We looked for a density of states near the Fermi level of 0.22 states/eV per atom, within 0.03 states/eV per atom, among 11 crystals of four elements. One candidate at a time was calculated with WC in ABINIT. The geometries come from an earlier relaxation with PBEsol.

The candidates and their known mean atomic mass are listed below.

\begin{tabular}{lr}
\hline
candidate & mean atomic mass (u) \\
\hline
ScTaGeO (P-6m2) & 78.6 \\
TaIrWMo (F-43m) & 163.2 \\
TaRuWMo (F-43m) & 140.5 \\
TaRhWMo (F-43m) & 140.9 \\
InCuAgSn (Pm) & 101.2 \\
KTi2PC (P4mm) & 35.6 \\
ScTaCO (P-6m2) & 63.5 \\
AlRuBi2O6 (Fm-3m) & 64.2 \\
YZr2InN4 (Cmmm) & 55.3 \\
Li3Hf2Ir3B (R3m) & 107.3 \\
SrSc2PbO6 (P4/mmm) & 48.1 \\
\hline
\end{tabular}

Earlier results for crystals of four elements show that those with a higher mean atomic mass mostly have a higher density of states near the Fermi level. This trend guides the choice of candidates. We started with Li3Hf2Ir3B, which gave 0.63 states/eV per atom. The value was too high. The next candidate, YZr2InN4, has a lower mean atomic mass of 55.3 u, and it gave 0.23 states/eV per atom. It is therefore the crystal that was looked for. The search required two runs.